### Search for the biaxial strain in the (001) plane that gives NiAs2 (Pnnm) the wanted volume per atom

For NiAs2 (Pnnm), the biaxial strain in the (001) plane was sought at which the calculated volume per atom equals 16.527 Å³ within 0.030 Å³. All runs used PET-MAD-S 1.6 in UPET 0.3.1. Runs are restricted to -1.6, -0.8, 0, +0.8 and +1.6 %.

At +1.6 %, the initial value is 16.592 Å³. So far the result is too high, and stretching a crystal usually gives it more volume. The search therefore moves to 0 %, where the value is 16.314 Å³.

Somewhere between 0 % and +1.6 % the target must be reached, and a run at +0.8 % gives 16.455 Å³. The settings +0.8 % and +1.6 % are neighbours among those available, and the target of 16.527 Å³ lies between their results. Neither result is within the tolerance, however. The closer of the two is +1.6 %, with 16.592 Å³, and a straight line between the two results reaches 16.527 Å³ at about +1.22 %.